The task in this entry is to find, among 11 films that contain scandium, one whose density of states near the Fermi level is 0.68 states/eV per atom within 0.04 states/eV per atom. Each candidate is calculated separately with r2SCAN in the unnamed plane-wave code.

I list the mean nearest-neighbour distance of each candidate as found in earlier calculations.

| candidate | crystal structure | film | mean nearest-neighbour distance (Å) |
|---|---|---|---|
| YScPb(100) | I4/mmm | 6.7 Å | 3.128 |
| La2Lu3Sc(11-20) | – | 11 Å, Sc at the surface | 3.420 |
| Sc2Sb(101) | P4/nmm | 14.7 Å | 2.911 |
| LuScS2(001) | – | 11 Å, Sc at the surface | 2.606 |
| Sc2Pt3Si2(010) | Pbam | 8.7 Å | 2.537 |
| Sc2CN(110) | P4/mmm | 9.2 Å | 2.241 |
| Sc2Ta2GaAs(110) | F222 | 6.8 Å | 2.701 |
| LaScTe(100) | P4/nmm | 4.4 Å | 3.125 |
| Th3ScSi2Ge2(010) | – | 12 Å, Sc at the surface | 2.820 |
| Sc4GaPt3(11-20) | R-3m | 4.6 Å | 2.666 |
| ScMnGa2Ni4(100) | – | 8 Å, Sc at the surface | 2.469 |

Among films that contain scandium, a larger mean nearest-neighbour distance has mostly gone with a higher density of states near the Fermi level in earlier results. I let this guide which candidate to try.

A first calculation, for YScPb(100), gives a density of states near the Fermi level of 1.24 states/eV per atom.

That is too high, so I turn to a crystal with a smaller mean nearest-neighbour distance: Sc2Ta2GaAs(110), whose mean nearest-neighbour distance is 2.701 Å. It gives 0.65 states/eV per atom.

This run settles the question. Sc2Ta2GaAs(110) has a value of 0.65 states/eV per atom.